Finding the thickness of a film with (10-11) faces that sets the density of states near the Fermi level of Zr3O2 (R-3c)

Goal: find the thickness of a film with (10-11) faces that gives Zr3O2 (R-3c) a density of states near the Fermi level of 0.484 states/eV per atom, to within 0.010 states/eV per atom. Each run is an r2SCAN calculation in the unnamed plane-wave code. We can only run the calculations at 6.9, 9.2, 11.5 and 13.8 Å.

Starting at 9.2 Å yields 0.549 states/eV per atom. This is too high. One run does not show which way to go, so we try 13.8 Å. It gives 0.442 states/eV per atom. The target lies between the results at 9.2 Å and 13.8 Å. So we try 11.5 Å, between them. It gives 0.485 states/eV per atom. The value is close enough. The search ends after three runs.